We look for a crystal among 8 crystals with the half-Heusler structure with a maximum zone-centre phonon frequency without LO shift of 259.14 cm⁻¹, to within 3.00 cm⁻¹. Each candidate is calculated separately, using WC in SIESTA 5.4.2. We start from the volume per atom of the candidates, taken from earlier calculations and collected in the table below.

| candidate | volume per atom (Å³) |
|---|---|
| TaFeSb | 17.23 |
| NbFeSb | 17.29 |
| ZrRuTe | 20.77 |
| HfCoBi | 19.11 |
| TiCoBi | 17.72 |
| HfRuTe | 20.47 |
| VFeSb | 15.88 |
| KNaO | 18.11 |

To choose the next candidate, the workflow relies on earlier results for crystals with the half-Heusler structure: in these, a larger volume per atom mostly comes with a lower maximum zone-centre phonon frequency without LO shift.

We start with TaFeSb, which gives 277.83 cm⁻¹. The result is above the target. We move to a crystal with a larger volume per atom, KNaO at 18.11 Å³, and obtain 258.38 cm⁻¹. This crystal therefore meets the target of 259.14 cm⁻¹, and the search is complete after two runs.